At which biaxial strain in the (001) plane does the density of Fe2Ni9Pt (P4/mmm) come to 10.42 g/cm³, within 0.02 g/cm³? Calculations with PBEsol in Quantum ESPRESSO answer this. Runs are possible at 0, +1, +2 and +3 % and at no other setting.

We start at 0 %, which gives 10.55 g/cm³. The value so far is too high. Since stretching a crystal usually lowers its density, the next run moves to +2 %, which gives 10.39 g/cm³.

The target lies between the results at 0 % and +2 %, so the next run is at +1 %, between them. It gives 10.47 g/cm³. The target of 10.42 g/cm³ falls between the results of neighbouring settings +1 % and +2 %. Neither of these is within the tolerance, and there is no setting in between, so the search stops here. The closer of the two is +2 %, with 10.39 g/cm³. On a straight line between the two results, 10.42 g/cm³ would be reached at about +1.6 %.